Share of As replaced by Sb needed for a given volume per atom in AlAs (zinc blende)

At which share of As replaced by Sb does the volume per atom of AlAs (zinc blende) reach 26.282 Å³, within 0.300 Å³? Calculations with PBE+D3(BJ) in SIESTA 5.4.2 answer this. The settings available for runs are 0, 25, 50, 75 and 100 %, and no others.

A run at 100 % comes first. It gives 29.458 Å³. The first run at an extreme setting gave a value that was too high. This leaves settings on one side only. We therefore try 50 %. The result is 26.177 Å³.

This result meets the target. The search stops after two runs. By interpolation, the value would be exactly 26.282 Å³ at about 51.6 %.